The question is which biaxial strain in the (001) plane gives Si7Ge (P-43m) an in-plane stress of -2.8 GPa, within 0.4 GPa. It was answered by calculations with PBEsol in VASP. Bear in mind that we can only look at -2.4, -1.2, +1.2 and +2.4 %, since those are the settings for which runs can be done here.

Starting from -2.4 %, the first result is -4.2 GPa.

The value so far is too low. Since more stretching needs more tensile stress, the next setting to try is -1.2 %, which gives -2.0 GPa.

Here the available settings are simply too coarse. The target of -2.8 GPa falls between neighbouring settings -2.4 % and -1.2 %, and neither result is within the tolerance. Interpolating in a straight line gives about -1.6 %. The closest actual result is -2.0 GPa, for -1.2 %.